Sought is the crystal among 13 crystals that contain magnesium with a formation energy of −1.40 eV/atom, within 0.10 eV/atom. The formation energy is calculated one candidate at a time with PBEsol in the unnamed code. The candidates are listed with their known mean atomic mass.

```
candidate      structure  mean atomic mass (u)
Mg3ZnF8             Immm                    24
MgZn4S4O            Imm2                    43
MgZnSi2Sb2As2         C2                    67
MgTiO3               R3c                    24
MgCd2Se3            P3m1                    81
Mg2InCuS4          I-42m                    44
MgZnAg              Cmcm                    66
MgZn2Cd3O6          P31m                    49
Mg2MnZnO4           P4mm                    29
MgNiO3               R-3                    26
SrMg2InGe           I4mm                    65
MgInAsSe             R3m                    73
Mg5ZnS6           P4/mmm                    32
```

In choosing among the candidates, use is made of the observation that, for crystals that contain magnesium, a higher mean atomic mass mostly goes with a higher formation energy.

MgZn4S4O is calculated first, giving −1.10 eV/atom. This is too high, so a crystal with a lower mean atomic mass is taken next: Mg5ZnS6, with 32 u. It gives −1.34 eV/atom. This crystal is therefore the one that was sought, and the search ends.